### Searching crystals that contain sulfur for a wanted maximum zone-centre phonon frequency without LO shift

The question: which of 9 crystals that contain sulfur has a maximum zone-centre phonon frequency without LO shift of 247.45 cm⁻¹, within 6.00 cm⁻¹? The maximum zone-centre phonon frequency without LO shift is calculated with PBEsol in the unnamed plane-wave code, one candidate at a time.

For each candidate, the mean atomic mass is already known:

```
candidate   structure  mean atomic mass (u)
Hg4SeS3          Pmm2                 122.2
Cd4TeS3          R-3m                  84.2
TiS2           Pca2_1                  37.3
AlInS2           C2/c                  51.5
Cd3Te2S          P3m1                 104.1
Zn2SeS          P-4m2                  60.4
Sc3Sb2S         P-3m1                  68.4
Mg2Cd2TeS3        R3m                  62.2
MgCd2HgS4       I-42m                  72.2
```

Earlier results for crystals that contain sulfur show a trend. Those with a higher mean atomic mass mostly have a lower maximum zone-centre phonon frequency without LO shift. We use this to guide the choice.

The search begins with TiS2, which gives 406.57 cm⁻¹. We are above the target. We pick a crystal with a higher mean atomic mass. That is Cd4TeS3, with 84.2 u, and it gives 250.96 cm⁻¹. This crystal is the one sought. The search took two runs.